Here I looked for the biaxial strain in the (001) plane that gives SiGeO4 (Cc) a density of 2.84 g/cm³, allowing a deviation of 0.01 g/cm³. All runs used revPBE in SIESTA. Keep in mind that we can only run the calculations at -1.6, -0.8, 0, +0.8 and +1.6 %, so the answer has to be one of those settings.

I started at -0.8 %, which gives 2.94 g/cm³. The current result is too high, and stretching a crystal usually lowers its density. Putting those two together, the next setting to try was +0.8 %. It gave 2.87 g/cm³.

A linear estimate from the last two runs suggests +1.49 %. I ran the nearest available setting, +1.6 %, and got 2.83 g/cm³. That is close enough to 2.84 g/cm³, so no further runs were needed.

So you can follow the steps, I have put all the runs in a table in the order they were made.

| strain (%) | density (g/cm³) |
|---|---|
| -0.8 | 2.94 |
| 0.8 | 2.87 |
| 1.6 | 2.83 |